Finding the strain along [111] under uniaxial stress at which Si3SnC4 (P-43m) reaches a target mean nearest-neighbour distance

At which strain along [111] under uniaxial stress the mean nearest-neighbour distance of Si3SnC4 (P-43m) comes to 1.9536 Å, within 0.0003 Å, is settled here by calculations with PBE in GPAW 26.7.0. Within this work, runs are possible at -1, -0.5, 0, +0.5 and +1 % and at no other settings.

Starting at 0 %, the calculation gives 1.9529 Å. It is known that stretching a crystal usually moves its atoms apart. With the present value too low, the next run therefore uses +1 %, which yields 1.9546 Å. A straight line through the last two runs reaches the target at about +0.41 %. The nearest available setting is +0.5 %, and it gives 1.9538 Å. The tolerance is satisfied at this point, which concludes the search.